**Finding a crystal with a given ionisation energy among films with (110) faces that contain germanium**

This section searches 8 films with (110) faces that contain germanium for one with an ionisation energy of 5.005 eV, to within 0.100 eV. Candidates are calculated one at a time with PBE in VASP. Earlier calculations give the band gap for each candidate, as shown in the following table.

| candidate | crystal structure | film | band gap (eV) |
|---|---|---|---|
| Ge6P2N4O3(110) | – | 9 Å, P at the surface | 0.534 |
| GeSe2(110) | I-42d | 6.4 Å | 1.442 |
| ScAuGe(110) | half-Heusler | 4.4 Å | 0.364 |
| Ge6As2N4O3(110) | – | 9 Å, As at the surface | 0.390 |
| GeSnO4(110) | I4_1md | 7.0 Å | 1.679 |
| Ge6Sb2N4O3(110) | – | 9 Å, Sb at the surface | 0.419 |
| CsRbGeF6(110) | F-43m | 9.5 Å | 5.830 |
| In2Ge2O7(110) | C2/m | 15.9 Å | 1.480 |

Earlier results suggest a useful rule for films with (110) faces that contain germanium: where the band gap is larger, the ionisation energy is mostly higher as well. The search followed this rule in choosing candidates.

For GeSe2(110), the first candidate, the ionisation energy is 5.853 eV.

This is too high, so a crystal with a smaller band gap is tried next: Ge6Sb2N4O3(110), whose band gap is 0.419 eV. It gives 4.804 eV.

By a linear estimate from the last two runs, the target lies at a band gap of about 0.615 eV. The calculation for the nearest remaining candidate, Ge6P2N4O3(110) with 0.534 eV, gives 5.506 eV.

At this point the search comes to an end without a match. Taken together, the results so far and the rule that guided the search place the wanted crystal at a band gap between 0.419 eV and 0.534 eV, yet none of the candidates not yet tried falls in that interval. The closest result was that of Ge6Sb2N4O3(110), at 4.804 eV.